**Adjustment of the lattice parameter c of HfSi3C4 (P3m1) by variation of the pressure**

This page records a search for the pressure that gives HfSi3C4 (P3m1) a lattice parameter c of 21.229 Å, within 0.030 Å. All runs were made with PBE in VASP. Only the settings 0, 5, 10, 15 and 20 GPa can be used for the runs.

The first run is made at 0 GPa, and 21.402 Å is obtained.
Because pressure usually shortens the lattice parameters, a value that is too high indicates on which side the next setting should lie. The setting 10 GPa was taken and yielded 21.094 Å.
From a straight line through the last two results, the target is expected near 5.6 GPa. The run is made at 5 GPa and gives 21.240 Å.
With this, the target of 21.229 Å is met within the tolerance, and the search is ended.